# Tuning the volume per atom of TiMo3N4 (P2/m) by biaxial strain in the (001) plane

Which biaxial strain in the (001) plane gives TiMo3N4 (P2/m) a volume per atom of 10.139 Å³? The tolerance is 0.020 Å³. Runs with r2SCAN in VASP settle this. Each run must use one of the settings -0.8, 0, +0.8 and +1.6 %.

Run one is at 0 %. It gives 9.907 Å³. The result up to now is too low. The relevant fact is that stretching a crystal usually gives it more volume. This points toward +0.8 %. At +0.8 % the value is 10.023 Å³. A straight line through the last two runs reaches the target at about +1.60 %. The nearest available setting is +1.6 %. It gives 10.142 Å³. The tolerance is met. The search is complete after three runs.

Every run is listed in the table that follows. The rows keep the order in which the runs were made.

```
strain (%)  volume per atom (Å³)
0                          9.907
0.8                       10.023
1.6                       10.142
```